To identify a crystal with a volume per atom of 25.09 Å³ (tolerance 0.50 Å³) among 8 crystals of space group I-4, revTPSS calculations were run in VASP for one candidate at a time. The mean atomic mass was already known for every candidate and is listed below.

```
candidate  mean atomic mass (u)
Ga4SbAs5                     78
LiAgB2O4                     25
LiAgB2S4                     33
ZrHfGe2O8                    45
AlGa4As5                     68
LiAgB2Se4                    57
NiCu2PbS4                    65
LiAgB2Te4                    81
```

For crystals of space group I-4, previous results indicated that a higher mean atomic mass was mostly accompanied by a larger volume per atom. This trend was used to choose the next candidate.

The search began with AlGa4As5, which gave 22.87 Å³.

The next candidate, Ga4SbAs5, was chosen for its higher mean atomic mass of 78 u, because the previous value was too low. It gave 24.89 Å³.

This matched the target of 25.09 Å³ within the tolerance, so this crystal was the one being looked for.